The share of Sr replaced by Ca at which SrTe (rock salt) reaches a target transverse speed of sound

Which share of Sr replaced by Ca gives SrTe (rock salt) a transverse speed of sound of 2.26 km/s, within 0.02 km/s? We address this with PET-OMAD-S calculations in UPET 0.3.1. Calculations are available only at 0, 25, 50, 75 and 100 %.

Our first run uses 25 % and returns 2.11 km/s. The result lies below the target. A second run at 50 % is needed to find the direction. It yields 2.21 km/s. The last step approached the target without reaching it. We push on to 75 % and obtain 2.26 km/s. This agrees with the target within the tolerance, and the search ends.